Using r2SCAN in VASP 6.6.1, the biaxial strain in the (0001) plane was adjusted from run to run to bring the mean nearest-neighbour distance of AlMo3C2 (P6_3/mmc) to 2.2246 Å, within 0.0010 Å. The available settings are limited to -2.4, -1.2, 0, +1.2 and +2.4 %.

Run 1 is at +1.2 % and gives 2.2351 Å. The current value is too high, and stretching a crystal usually moves its atoms apart. The search therefore continued with -1.2 %, which produced 2.2245 Å. This meets the target within the tolerance, and the search finished after two runs. Between the runs, an interpolated estimate for exactly 2.2246 Å is -1.18 %.